I tried to determine the thickness of a film with (11-20) faces at which GaAlP2 (P3m1) reaches an ionisation energy of 6.383 eV, allowing a deviation of 0.010 eV. All runs were done with HSE06+D3(BJ) in the unnamed plane-wave code. The atomic positions and cell shapes come from a relaxation that I had done before with LDA. Only 3.8, 5.7, 7.6 and 9.6 Å could be used as settings in my runs.

I started at 7.6 Å and got 6.174 eV.
The first result was too low. To see which direction would bring it up, I also calculated at 9.6 Å and got 6.096 eV.
The last step went the wrong way, so I went to 5.7 Å on the other side. This gave 6.192 eV.
To go further in the same direction, I ran 3.8 Å next and obtained 6.383 eV.
Because this result is within the tolerance of the target, I did not need any further runs.